# Matching a target effective electron mass within crystals of four elements

Which of these 11 crystals of four elements reaches an effective electron mass of 0.188 mₑ (within 0.030 mₑ)? We check one candidate after another with GLLB-SC calculations in GPAW 26.7.0. The crystal structures had been relaxed with r2SCAN before these calculations. We start from the band gap of the candidates, which earlier calculations have already provided.

| candidate | band gap (eV) |
|---|---|
| Cs2KInI6 (Fm-3m) | 2.7 |
| SrMg2AsP (P3m1) | 2.8 |
| MgCd5SeS5 (Cm) | 2.5 |
| ZnCdSeS (Pm) | 1.9 |
| BaSrTi2O6 (Pmma) | 3.8 |
| SrCaHf2O6 (I-42m) | 7.3 |
| MgCdHgTe3 (Imm2) | 1.3 |
| Zr2HfTiO8 (P2) | 5.5 |
| ZnCd2Te2Se (Imm2) | 1.2 |
| Hf2SnPbO6 (Amm2) | 4.2 |
| MgCd2SeS2 (Imm2) | 3.1 |

For crystals of four elements, earlier results suggest that the band gap and the effective electron mass tend to rise together: a larger band gap mostly means a larger effective electron mass. That guides which candidate to try.

Our first calculation is for Cs2KInI6. The result is 0.412 mₑ. Too high, so the next candidate should have a smaller band gap. We take ZnCdSeS (1.9 eV) and get 0.141 mₑ. Drawing a straight line through the last two points, the target should be near a band gap of 2.0 eV. We take MgCd5SeS5 (2.5 eV), the nearest one left, and get 0.188 mₑ. The result falls inside the tolerance, so this crystal is the one we were after.